## Searching crystals of space group Amm2 for a given density

The target is a density of 13.4 g/cm³, with a tolerance of 0.3 g/cm³, among 11 crystals of space group Amm2. Each candidate is calculated separately with SevenNet-l3i5 in SevenNet. Here is the mean atomic mass for all candidates, which was known beforehand.

```
candidate      mean atomic mass (u)
Zn3GaNi3Sb                    70.46
Zn3CdTe2SeS                   84.35
Mg5Zn3                        39.71
Rb3KNi2O4                     47.69
ZrHf3Si8                      70.95
Mn3Co4Ni                      57.40
Co3Rh3W2                     106.65
Ta2NbCo3SiGe2                 89.44
CoNiB2                        34.81
V7WCN5                        44.46
ScTaPb2O6                     73.63
```

For crystals of space group Amm2, earlier results link a higher mean atomic mass to a higher density in most cases. This is used to pick the next candidate.

First up is ScTaPb2O6. Its density comes out at 8.6 g/cm³.

Since the value falls short, a candidate with a higher mean atomic mass comes next. That is Co3Rh3W2 (106.65 u), which gives 13.2 g/cm³.

The value is acceptably close to 13.4 g/cm³, which makes this crystal the answer.